The question is at which share of N replaced by O the lattice parameter a of Ge3N4 (P6_3/m) reaches 8.058 Å, within 0.003 Å, and PBEsol calculations in the unnamed plane-wave code are used to find it. Runs are only possible at 0, 3.12, 6.25 and 12.5 %, so the answer has to come from one of those settings.

Starting at 3.12 %, the calculation yields 8.075 Å. That is too high, and since a single run does not show which way to go, a second run was made at 6.25 %, giving 8.096 Å. A straight line through the last two runs reaches the target at about 0.6 %. The nearest available setting is 0 %, which gives 8.057 Å. This is close enough to the target of 8.058 Å, and the search ends after three runs.